Using PBEsol in VASP 6.6.1, we vary the pressure for MnBi (NiAs type) until its net spin moment per atom comes to 1.60 μB, within 0.01 μB. Only the settings 0, 1.5, 3, 4.5 and 6 GPa are available for runs.

Starting at 0 GPa, we get 1.70 μB. Starting from an extreme setting gave a value that is too high. That leaves settings on one side only, and the next run, with 3 GPa, gives 1.64 μB. A straight line through the two latest results hits the target at about 5.0 GPa. The closest setting is 4.5 GPa, with a result of 1.62 μB. From the last two runs, a linear estimate places the target at about 6.0 GPa. At 6 GPa, the nearest available setting, we obtain 1.60 μB. At 6 GPa, the result of 1.60 μB meets the target of 1.60 μB, after four runs.

Here is the full list of runs, kept in the order in which they were made.

```
pressure (GPa)	net moment per atom (μB)
0	1.70
3	1.64
4.5	1.62
6	1.60
```